Adjusting the biaxial strain in the (0001) plane until SiC (wurtzite) has the wanted isotopically pure lattice thermal conductivity at 300 K

I search for the biaxial strain in the (0001) plane that gives SiC (wurtzite) an isotopically pure lattice thermal conductivity at 300 K of 542.02 W/(m K), within 10.00 W/(m K). The runs use PBEsol in VASP. The available runs cover -0.8, 0, +0.8 and +1.6 %, with nothing in between.

The first run, at +0.8 %, gives 477.33 W/(m K).

The value lies below the target. To find the direction, I add a run at 0 %, which gives 542.26 W/(m K).

It falls within the tolerance, which ends the search after two runs.